Finding a crystal with a chosen volume per atom among crystals of space group Pnma

There are 12 crystals of space group Pnma to choose from. We want one whose volume per atom is 10.4 Å³, within 0.5 Å³, and we calculate one candidate at a time with PBE+U in VASP 6.6.1.

Each candidate comes with a known mean atomic mass, as listed here.

```
candidate  mean atomic mass (u)
GdZnCu4Au                 96.25
CrSO4                     24.68
EuMgAg                    94.71
Gd3PtGe2                 135.35
LiEuP                     63.29
VCuAgO4                   40.91
MgCoSiO4                  25.05
CoCuF5                    31.07
BeFe2O4                   26.39
RbMnAsO4                  39.90
ZrFeAgO4                  45.56
EuHoReB2                 104.94
```

Among crystals of space group Pnma, a higher mean atomic mass has mostly gone with a larger volume per atom in earlier results. This helps us decide which candidate to try.

The first candidate is LiEuP, which gives 21.1 Å³. We are above the target, so the next crystal should have a lower mean atomic mass. MgCoSiO4 fits, with 25.05 u, and gives 10.7 Å³. This is within the tolerance of the target, so this crystal is the one we were looking for.